This section describes a search for the biaxial strain in the (001) plane that brings the density of B2AsN (P-4m2) to 4.671 g/cm³, with a tolerance of 0.006 g/cm³. All runs use rev-vdW-DF2 in CP2K 2026.2. No setting other than 0, +0.5, +1 and +1.5 % can be used in a run.

The search is started at 0 %, where 4.748 g/cm³ is found.
So far the result is too high. It is known that stretching a crystal usually lowers its density. The search is therefore moved to +0.5 %, and 4.710 g/cm³ is obtained.
A straight line through the last two runs reaches the target at about +1.01 %. The nearest available setting, +1 %, is used next and gives 4.674 g/cm³.
The search therefore ends, the target of 4.671 g/cm³ having been reached within the tolerance after three runs.

The runs described in this section are collected below in the sequence in which they were made.

| strain (%) | density (g/cm³) |
|---|---|
| 0 | 4.748 |
| 0.5 | 4.710 |
| 1 | 4.674 |